# Finding the thickness of a film with (11-20) faces that gives GaAlAs2 (R3m) a desired minimum direct gap

At which thickness of a film with (11-20) faces does the minimum direct gap of GaAlAs2 (R3m) come to 1.81 eV, within a tolerance of 0.04 eV? To answer this, a series of HSE06@PBE calculations was run in GPAW. Structural relaxation had been performed earlier with PBEsol, and the resulting crystal structures were used as they were. Calculations are available only at 4, 8, 12.1 and 16.1 Å, so the answer can be given only in terms of these settings.

A first calculation at 8 Å gives a value of 2.13 eV. The value lies above the target, but one run alone cannot show which way to go, and a second run at 12.1 Å therefore follows. It gives 1.92 eV. This is closer to the target but still short of it, and the search therefore continues in the same direction at 16.1 Å, which yields 1.83 eV. The result is thus within the tolerance, which concludes the search after three runs.